The question here is which pressure brings the minimum direct gap of Ba2TaBiO6 (R-3) to 2.238 eV within 0.010 eV, and we address it with WC in GPAW 26.7.0. The calculations start from structures that had already been relaxed with PBEsol. Because the runs could be performed only at 0, 3, 6, 9 and 12 GPa, the search for the wanted value is restricted to these settings.

Starting at 0 GPa, the calculation returns 2.434 eV. With the first run at a limit of the range and its value too high, the search could move in one direction only. It turned next to 6 GPa, and the result was 2.300 eV.

A straight line through the last two runs reaches the target at about 8.8 GPa. The nearest available setting is 9 GPa, which gives 2.232 eV. The result falls within the tolerance, which ends the search after three runs.